**A search for a given minimum direct gap among crystals of space group P3m1**

In this exercise, the minimum direct gap of 12 crystals of space group P3m1 is calculated one at a time with PBE0 in VASP 6.6.1 until one comes within 0.200 eV of 5.606 eV. The crystal structures were relaxed beforehand with LDA, a different method from the one used for these values. The mean atomic mass of each candidate is already known and is listed below:

```
candidate  mean atomic mass (u)
InAlN2                     42.5
Ga3AsP2                    57.7
In3AsP2                    80.2
InBN2                      38.4
GaAl3N4                    25.8
Zn2SeS                     60.4
Cd2SeS                     84.0
Ga3SbAs2                   80.1
GaInAs2                    83.6
ScInN2                     46.9
LaYO3                      55.2
Ga3As2P                    65.0
```

Among crystals of space group P3m1, earlier results show that a higher mean atomic mass mostly goes with a smaller minimum direct gap. We use this to choose the next candidate. As a first candidate, GaInAs2 gives 1.469 eV. That is too low, so the next candidate should have a lower mean atomic mass: InAlN2, with 42.5 u. It gives 2.549 eV. The result is too low, so the search moves to a lower mean atomic mass. For GaAl3N4, with 25.8 u, the value is 5.601 eV. That is within the tolerance, so this crystal is the answer, found after three runs.